Goal of this workflow: among 12 crystals that contain magnesium, find one whose Fermi velocity is within 0.40 ×10⁵ m/s of 6.45 ×10⁵ m/s. The candidates are calculated one at a time in VASP at the optB88-vdW level. For reference, the candidates and their mean nearest-neighbour distances from earlier calculations are:

```
candidate     structure  mean nearest-neighbour distance (Å)
Mg2Pt      antifluorite                                2.706
SrMg3             Fm-3m                                3.314
MgB            P6_3/mmc                                2.067
YMg           CsCl type                                3.267
MgPd          CsCl type                                2.744
MgZnSe2          P4/mmm                                2.719
MgZnTe2          P4/mmm                                2.934
YMg3              Fm-3m                                3.150
MgAu          CsCl type                                2.850
MgAg          CsCl type                                2.868
CaMg3             Fm-3m                                3.217
LaMg3             Fm-3m                                3.235
```

In earlier results for crystals that contain magnesium, the Fermi velocity was mostly lower where the mean nearest-neighbour distance was larger. We use that to pick the next candidate.

Our first calculation is for MgAg, with a result of 12.90 ×10⁵ m/s. Too high, so we pick a candidate with a larger mean nearest-neighbour distance. SrMg3 has 3.314 Å and gives 5.12 ×10⁵ m/s. A linear estimate from the last two results points to a mean nearest-neighbour distance of roughly 3.238 Å. We take LaMg3, at 3.235 Å the nearest one left, and obtain 5.36 ×10⁵ m/s. Below target. Going to a smaller mean nearest-neighbour distance, we calculate YMg3 (3.150 Å) and get 6.17 ×10⁵ m/s. Since the value is within the tolerance, this is the crystal the search was meant to find.